# Crystals that contain gallium: selection by band gap

Which of 9 crystals that contain gallium has a band gap of 6.27 eV, within 0.10 eV? To answer this, the band gap is computed with G0W0@PBE, using VASP, for one candidate at a time. The crystal structures were relaxed beforehand with a different method, PBEsol.

The table lists each candidate together with its mean atomic mass, which is already known.

```
candidate,mean atomic mass (u)
AlGa3P4 (Pmm2),45.01
Ga2HgSe4 (I-4),93.70
AlGaO3 (R32),28.94
MgGaInSnN4 (Pm),47.95
AlGa2N3 (P3m1),34.74
Al2GaInSb2As2 (Fmm2),78.98
Al5GaAs6 (Pmm2),54.51
AlGa2InS6 (R3),47.36
Al3Ga2InN6 (P3m1),34.94
```

For crystals that contain gallium, earlier results show a general trend: where the mean atomic mass is higher, the band gap is mostly smaller. This trend guides the choice.

1. For the first candidate, Ga2HgSe4, the calculated band gap is 1.80 eV.
2. The result lies below the target, so the search turns to Al3Ga2InN6, whose mean atomic mass of 34.94 u is lower. Its calculated value is 2.33 eV.
3. Because the last result is too low, the search moves to a crystal with a lower mean atomic mass, namely AlGaO3 (28.94 u). The result is 6.33 eV.

That result is within the tolerance, so this is the crystal that was sought.